# Adjusting the volume per atom of GeBi3SbTe7 (P3m1) by biaxial strain in the (0001) plane

The question for GeBi3SbTe7 (P3m1) is at which biaxial strain in the (0001) plane its volume per atom reaches 32.7 Å³, within 0.1 Å³. We answer it with r2SCAN+rVV10 calculations in VASP. It is worth keeping in mind that the runs are limited to a fixed set of settings, namely -1.2, 0, +1.2 and +2.4 %.

The search begins at 0 %, where the value is 33.1 Å³. As stretching a crystal usually gives it more volume, and the present value is too high, the search moves towards -1.2 %. With this setting we obtain 32.8 Å³. This agrees with the target within the tolerance, which concludes the search.